Finding the biaxial strain in the (0001) plane at which SiGe (P-6m2) reaches a target volume per atom

Calculations with MACE-MPA-0 in MACE 0.3.16 were used to determine the biaxial strain in the (0001) plane at which SiGe (P-6m2) attains a volume per atom of 21.722 Å³, within 0.050 Å³. Within this study, runs can be made at -1.6, -0.8, 0, +0.8 and +1.6 % and at no other setting.

The first run, at -1.6 %, gives 21.311 Å³. At this stage the result was too low. It is known that stretching a crystal usually gives it more volume, so -0.8 % was chosen next, giving 21.572 Å³.

The linear estimate from the last two runs is about -0.34 %. Choosing the nearest setting, 0 %, gives 21.836 Å³. Between the adjacent settings -0.8 % and 0 % the result passes through the target of 21.722 Å³, yet neither falls within the tolerance. 0 % gives the nearest value, 21.836 Å³. Interpolating linearly, the target would be met at about -0.35 %.